# Band gap across crystals with the rock-salt structure: looking for a match

I want to find which of 12 crystals with the rock-salt structure has a band gap of 3.3 eV, within 0.3 eV. I calculate the band gap for one candidate at a time with HSE06+D3(BJ) in VASP 6.6.1. The crystal structures had been relaxed with PBEsol before these calculations. I list the known mean atomic mass of every candidate here:

```
candidate  mean atomic mass (u)
RbCl                       60.5
AlN                        20.5
CsCl                       84.2
CdS                        72.2
AlSb                       74.4
LiF                        13.0
MgSe                       51.6
CaO                        28.0
BeTe                       68.3
GaSb                       95.7
CaS                        36.1
SrS                        59.8
```

For crystals with the rock-salt structure, earlier results suggest that when the mean atomic mass is higher, the band gap is mostly smaller. That guides my next pick. I started with AlN and got 6.0 eV. The result is above the target, so I picked MgSe, with a higher mean atomic mass of 51.6 u. Result: 2.7 eV. The linear estimate from the last two results is a mean atomic mass of about 45.9 u. The closest remaining candidate is CaS, at 36.1 u, which gives 3.3 eV. This is within tolerance, so the search ends here after three runs.